Screening crystals that contain oxygen for a target band gap

Among 11 crystals that contain oxygen, we look for one whose band gap is 6.4 eV, give or take 0.2 eV, using HSE06@PBE in GPAW to calculate one candidate after another. All geometries had first been relaxed with r2SCAN, a different method from the one used here.

The mean atomic mass of every candidate is already known and listed below.

```
candidate       structure  mean atomic mass (u)
TaPbNO2            P4/mmm                    87
BaNb2Al2Pb3O12       I4mm                    60
HgGeH2O4           Pmc2_1                    42
Hf3SnO8             Pm-3m                    65
Ba2ZrPbO6          P4/mmm                    67
Mg2ZnCd2HgO6           Cm                    53
La2O3                Ia-3                    65
TaNO                 C2/m                    70
SiGeO4              F-43m                    27
BeO              P4_2/mnm                    13
KLiTaNbO6              R3                    42
```

A pattern from earlier results for crystals that contain oxygen helps here: those whose mean atomic mass is higher mostly have a band gap that is smaller. The first candidate is BeO, with a band gap of 9.1 eV. That is too high, so the next candidate should have a higher mean atomic mass: HgGeH2O4, at 42 u. It gives 1.9 eV. A straight-line estimate from the last two runs calls for a mean atomic mass of around 24 u. Next comes SiGeO4, the nearest remaining candidate at 27 u, which gives 6.3 eV. This crystal meets the target, and the search stops here.